Target: a work function of 4.71 eV, within 0.08 eV, among 13 films that contain arsenic. Each candidate is calculated with PBE in GPAW 26.7.0, one after the other.

The table below collects the mean nearest-neighbour distance of all candidates, as obtained in earlier calculations.

<table>
<tr><th>candidate</th><th>crystal structure</th><th>film</th><th>mean nearest-neighbour distance (Å)</th></tr>
<tr><td>NbSiAs(100)</td><td>P4/nmm</td><td>8.8 Å</td><td>2.585</td></tr>
<tr><td>NbAsP(100)</td><td>C2/m</td><td>4.0 Å</td><td>2.539</td></tr>
<tr><td>Ca2As(100)</td><td>I4/mmm</td><td>6.9 Å</td><td>3.029</td></tr>
<tr><td>CuSnAs2(110)</td><td>I-42d</td><td>8.2 Å</td><td>2.431</td></tr>
<tr><td>AlGeAsSe(110)</td><td>P4/mmm</td><td>13.7 Å</td><td>2.638</td></tr>
<tr><td>Pd2PbAs2(100)</td><td>P4/nmm</td><td>8.8 Å</td><td>2.626</td></tr>
<tr><td>NiAs(10-10)</td><td>NiAs type</td><td>9.5 Å</td><td>2.397</td></tr>
<tr><td>Ba6AlIn2As3(010)</td><td>–</td><td>8 Å, In at the surface</td><td>3.062</td></tr>
<tr><td>SrPd2As2(100)</td><td>P4/nmm</td><td>4.5 Å</td><td>2.621</td></tr>
<tr><td>AgAs2(001)</td><td>Pnnm</td><td>6.8 Å</td><td>2.528</td></tr>
<tr><td>CoPdAs(100)</td><td>Pnma</td><td>13.0 Å</td><td>2.389</td></tr>
<tr><td>TaNbAsP(010)</td><td>Pc</td><td>4.8 Å</td><td>2.530</td></tr>
<tr><td>BAs(110)</td><td>zinc blende</td><td>5.1 Å</td><td>2.054</td></tr>
</table>

The choice of candidate follows a trend from earlier results for films that contain arsenic: where the mean nearest-neighbour distance is larger, the work function is mostly smaller.

For AlGeAsSe(110), the first candidate, the result is 4.16 eV. Since the value is below the target, a crystal with a smaller mean nearest-neighbour distance is chosen next. This is CuSnAs2(110), at 2.431 Å, and it gives 4.75 eV. The result is close enough to the target, and the search stops at this crystal.